**Search for a given volume per atom among crystals that contain hafnium**

The target is a volume per atom of 17.403 Å³, within 0.300 Å³, among 11 crystals that contain hafnium. Each candidate is calculated in turn with PBEsol, using VASP. The mean atomic mass of each candidate is already known:

```json
[
  {"candidate": "Hf3Si6Ge3N16", "structure": "P1", "mean atomic mass (u)": 40.9},
  {"candidate": "Hf4Ta3NbRe4", "structure": "P2/m", "mean atomic mass (u)": 174.5},
  {"candidate": "Zr2HfNb2N5", "structure": "Immm", "mean atomic mass (u)": 61.7},
  {"candidate": "Hf4CN2", "structure": "Cccm", "mean atomic mass (u)": 107.7},
  {"candidate": "Hf2WSiO8", "structure": "I-4m2", "mean atomic mass (u)": 58.1},
  {"candidate": "ZrHfSiGeO8", "structure": "Pm", "mean atomic mass (u)": 41.5},
  {"candidate": "ZrHfO", "structure": "P2/m", "mean atomic mass (u)": 95.2},
  {"candidate": "ZrHfMoN3", "structure": "Imm2", "mean atomic mass (u)": 67.9},
  {"candidate": "Hf2P", "structure": "P-62m", "mean atomic mass (u)": 129.3},
  {"candidate": "HfTi3C2N2", "structure": "Pmm2", "mean atomic mass (u)": 46.8},
  {"candidate": "ScHfTi2Si4", "structure": "Pm", "mean atomic mass (u)": 53.9}
]
```

Among crystals that contain hafnium, a higher mean atomic mass has mostly gone with a larger volume per atom in earlier results, and the search uses this to choose.

The search opens with HfTi3C2N2, whose volume per atom comes out as 10.216 Å³. The value is below the target. A candidate with a higher mean atomic mass, Hf4Ta3NbRe4 at 174.5 u, gives 18.056 Å³. Since the result exceeds the target, Hf2P follows, its mean atomic mass being lower at 129.3 u. The result is 17.363 Å³. This crystal matches the target of 17.403 Å³ and is the one that was looked for. The search ends after three runs.